Calculations with PBE+D3(BJ) in VASP 6.6.1 were used to find the pressure that brought the density of ReMoS4 (P-6m2) to 6.84 g/cm³, within 0.02 g/cm³. Settings available for the runs: 0, 1, 2 and 4 GPa. Nothing in between could be run.

Started at 0 GPa. Result: 6.67 g/cm³. Since the value was too low and pressure raises the density, the setting was moved to 2 GPa. That run gave 6.91 g/cm³. From a straight line through the last two points, the target lay at about 1.4 GPa. At 1 GPa, the nearest available setting, the result was 6.80 g/cm³. The search stopped without success. Runs at the neighbouring settings 1 GPa and 2 GPa fell on either side of the target, 6.84 g/cm³, both outside the tolerance. 1 GPa was the closer, with 6.80 g/cm³. By linear interpolation the target corresponded to about 1.4 GPa.